Which of the films that contain tantalum has the ionisation energy we need

Here is how I searched 8 films that contain tantalum for an ionisation energy of 6.2 eV, to within 0.1 eV. Each candidate was calculated separately with HSE06 in the unnamed code.

I already had the band gap of every candidate from previous calculations, listed below.

```
candidate	crystal structure	film	band gap (eV)
TaZn2N3(100)	Cmc2_1	14.6 Å	3.45
ScHfTaO6(100)	P4_2nm	4.8 Å	5.62
SrTa2O6(10-11)	P-31m	10.4 Å	5.99
ScZrTaO6(100)	P4_2nm	4.8 Å	5.54
ScTaO4(110)	P2/c	11.0 Å	4.91
LaTaO4(110)	Cmc2_1	11.4 Å	5.60
TaGaO4(001)	P2/c	5.0 Å	4.60
YTaO4(110)	C2/c	9.5 Å	5.19
```

The choice was guided by earlier results on films that contain tantalum: those with a larger band gap mostly also have a higher ionisation energy. The first candidate was SrTa2O6(10-11). Its ionisation energy is 8.2 eV. The result exceeded the target, and a candidate with a smaller band gap was chosen, TaGaO4(001) at 4.60 eV. This gave 8.1 eV. Too high. Next I took TaZn2N3(100), whose band gap is smaller (3.45 eV), and got 6.2 eV. So this one fits, and I did not need to look further.